Among 12 films with (110) faces that contain sulfur, which one has a band gap of 1.750 eV (within 0.080 eV)? We compute candidates singly with PBEsol in GPAW 26.7.0. For each candidate, the table gives the mean nearest-neighbour distance known from earlier calculations.

| candidate | crystal structure | film | mean nearest-neighbour distance (Å) |
|---|---|---|---|
| La2Sc3S5(110) | – | 9 Å, La at the surface | 2.57 |
| KInS2(110) | I-42d | 7.6 Å | 2.56 |
| HgS(110) | zinc blende | 16.7 Å | 2.51 |
| SiS2(110) | I-42d | 9.5 Å | 2.09 |
| Pb3SeS2(110) | I4/mmm | 12.0 Å | 2.76 |
| CdS(110) | zinc blende | 12.4 Å | 2.48 |
| CaYAsS(110) | P4/mmm | 8.5 Å | 2.81 |
| Zn2CdS3(110) | Cmc2_1 | 11.7 Å | 2.32 |
| Cd2SeS(110) | – | 9 Å, S at the surface | 2.51 |
| Zn5Se3S2(110) | – | 10 Å, S at the surface | 2.34 |
| ScS(110) | rock salt | 7.3 Å | 2.51 |
| SnS(110) | rock salt | 6.1 Å | 2.78 |

Among films with (110) faces that contain sulfur, a larger mean nearest-neighbour distance mostly goes with a smaller band gap, according to earlier results. This guides our choice of candidates.

1. We start with SiS2(110), which gives 2.379 eV.
2. We need a larger mean nearest-neighbour distance and take Zn2CdS3(110), with 2.32 Å. It returns 2.110 eV.
3. Fitting a straight line to the last two results places the target at a mean nearest-neighbour distance of about 2.63 Å. La2Sc3S5(110), at 2.57 Å, is the closest of those left, and its result is 0.000 eV.
4. A linear estimate from the last two results suggests a mean nearest-neighbour distance of roughly 2.36 Å. The closest remaining candidate is Zn5Se3S2(110) (2.34 Å), which yields 1.757 eV.

The result satisfies the target 1.750 eV, so the search ends here. It takes four runs.